**Finding the biaxial strain in the (110) plane at which Si5GeN8 (I-4) reaches the wanted volume per atom**

We want to know at which biaxial strain in the (110) plane the volume per atom of Si5GeN8 (I-4) comes to 9.969 Å³, give or take 0.030 Å³. The calculations were done with r2SCAN in VASP. Keep in mind that we can run it at -2, -1, 0, +1 and +2 %, and at no other setting.

The first setting tried was 0 %, and it gave 9.824 Å³.
Up to now the value is too low. It is known that stretching a crystal usually gives it more volume. Following that, the search moves on to +1 %, where the result is 9.968 Å³.
That meets the target within the tolerance, so there was no need to go further. In all, the search used two runs.